**Density of GaTlTeSe (P3m1) tuned by biaxial strain in the (0001) plane**

Aim of this series: the biaxial strain in the (0001) plane giving GaTlTeSe (P3m1) a density of 6.75 g/cm³ within 0.02 g/cm³, found from runs with PBE+D3(BJ) in VASP. We could run the calculations at -3.6, -2.4, -1.2 and 0 %, and at no other settings.

Started at 0 %. Result: 6.61 g/cm³. The value so far was too low. Since stretching a crystal usually lowers its density, the next run used -1.2 %, on the side this pointed to, and gave 6.70 g/cm³. From a straight line through the last two points, the target lay at about -1.9 %. At -2.4 %, the nearest available setting, the result was 6.82 g/cm³. The search stopped without success. Runs at the neighbouring settings -2.4 % and -1.2 % fell on either side of the target, 6.75 g/cm³, both outside the tolerance. -1.2 % was the closer, with 6.70 g/cm³. By linear interpolation the target corresponded to about -1.7 %.